### How the volume per atom of Si3N4 (P31c) responds to biaxial strain in the (0001) plane

The aim is to find the biaxial strain in the (0001) plane at which the volume per atom of Si3N4 (P31c) reaches 10.9 Å³, within 0.1 Å³. Calculations with PBE in VASP answer this. Calculations could be carried out at -3, -1.5, 0, +1.5 and +3 % and at no other settings.

We begin at 0 %. The result is 10.7 Å³. The value obtained so far is too low. Since stretching a crystal usually gives it more volume, the search moves to +1.5 %. This run gives 10.9 Å³. This is close enough to the target value of 10.9 Å³. The search therefore ends.